## Biaxial strain in the (0001) plane as a control on the mean nearest-neighbour distance of ZrSnSe3S (P3m1)

At which biaxial strain in the (0001) plane does the mean nearest-neighbour distance of ZrSnSe3S (P3m1) come to 2.696 Å, within 0.002 Å? Calculations with rev-vdW-DF2 in VASP are used to answer this. Runs are possible at -2.4, -1.2, 0, +1.2 and +2.4 % only, so the answer has to be one of these settings.

The search begins at -2.4 %, with a result of 2.651 Å. It is known that stretching a crystal usually moves its atoms apart. With the current value too low, this points to -1.2 %, and the result there is 2.662 Å.

Linear estimation from the last two runs gives about +2.5 %. At +2.4 %, the closest setting available, the result is 2.695 Å. With this value inside the tolerance, the search stops after three runs.